At what share of Se replaced by S does the volume per atom of HgSe (wurtzite) reach 27.095 Å³, within 0.200 Å³? Calculations with PBEsol in the unnamed code are used to answer this. Calculations are available only at 0, 25, 50, 75 and 100 %.

At 25 %, the first run yields 27.957 Å³. This exceeds the target. A second run at 50 % is needed to find the direction, and it gives 27.063 Å³. This run is within the tolerance, and the search concludes after two runs.